This entry documents a search among 12 crystals of space group R3c for an elastic constant C33 of 255.18 GPa (tolerance 7.00 GPa), evaluating candidates individually with PET-OMat-S in UPET. The mean nearest-neighbour distance of each candidate is known from earlier calculations and is listed below.

```
candidate  mean nearest-neighbour distance (Å)
CoSnO3                                    2.06
CrInO3                                    2.05
VRuO3                                     2.03
Au3PS3                                    2.25
ZnSiO3                                    1.84
MnGeO3                                    1.94
ScAlO3                                    1.93
CoRuO3                                    1.99
RuBiO3                                    2.12
TiIrO3                                    2.01
CrCoO3                                    1.94
TiRuO3                                    1.99
```

In earlier results for crystals of space group R3c, the elastic constant C33 was mostly lower when the mean nearest-neighbour distance was larger. This tendency is used to select among the candidates.

The first calculation, for TiRuO3, yields 309.84 GPa. The value is above the target. Next comes a crystal with a larger mean nearest-neighbour distance: CoSnO3, at 2.06 Å. Its result is 225.97 GPa. On a straight line through the last two points, the target corresponds to a mean nearest-neighbour distance of approximately 2.04 Å. The nearest remaining crystal, CrInO3 (2.05 Å), gives 225.66 GPa. CrInO3 moved the result away from the target, showing that the mean nearest-neighbour distance is not all that matters. Since the result is below target, TiIrO3 is chosen for its smaller mean nearest-neighbour distance of 2.01 Å. It gives 280.71 GPa. The straight line through the two most recent results reaches the target at a mean nearest-neighbour distance of about 2.03 Å. VRuO3, whose mean nearest-neighbour distance of 2.03 Å is nearest, yields 257.87 GPa. The search therefore ends with this crystal, having required five runs in total.